The aim here is to find at which pressure the lattice parameter c of ZnSnO2 (P4mm) comes to 3.8380 Å, within 0.0200 Å. I answer this with LDA calculations in SIESTA. Calculations can be carried out only at the following settings: 0, 1.5, 3 and 4.5 GPa.

The first run, at 0 GPa, gave 4.3074 Å. It is known that pressure usually shortens the lattice parameters. As my value so far was too high, I moved to 1.5 GPa, where the calculation gave 4.1089 Å. The last two runs, joined by a straight line, point to about 3.5 GPa. At 3 GPa, the closest available setting, I obtained 3.9600 Å. A linear estimate from the last two runs places the target near 4.2 GPa. I therefore ran at 4.5 GPa, the closest setting available, and obtained 3.8447 Å. With this value inside the tolerance, I stopped the search after four runs in total.